Our task is to find the shear strain between [001] and [100] for which the minimum optical phonon frequency of YScInN3 (Imm2) comes to 117.5 cm⁻¹, allowing a deviation of 0.5 cm⁻¹. The calculations are done with PBEsol in VASP. Runs were not possible at arbitrary settings. We could use 0, +1.8, +3.6 and +5.4 % and no others.

To start, we try 0 %, which gives 119.1 cm⁻¹. We started at the edge of the range of settings. That result was too high, which left only the settings on one side as candidates. Of these, +3.6 % came next, with a result of 113.5 cm⁻¹. From a linear estimate based on the last two runs, about +1.0 % should reach the target. The closest setting available is +1.8 %, giving 117.8 cm⁻¹. The value is within the tolerance, which completes the search after three runs.

All runs mentioned so far appear below, listed in the order they were made.

| strain (%) | min. optical phonon at Γ (cm⁻¹) |
|---|---|
| 0 | 119.1 |
| 3.6 | 113.5 |
| 1.8 | 117.8 |